# A search over share of Ga replaced by Al for the wanted band gap of GaInN2 (Cm)

Here is the question. At which share of Ga replaced by Al does the band gap of GaInN2 (Cm) reach 0.9 eV, within 0.1 eV? We answer it with PBE calculations in VASP. There are runs at 0, 33.3, 66.7 and 100 %. Those are the only settings we can use.

The first run is at 100 %. It gives 1.1 eV. With the extreme setting yielding an excessive value in the first run, the remaining candidates all lie on a single side. The subsequent calculation at 66.7 % returns 0.9 eV. That is close enough to the target. The search took two runs.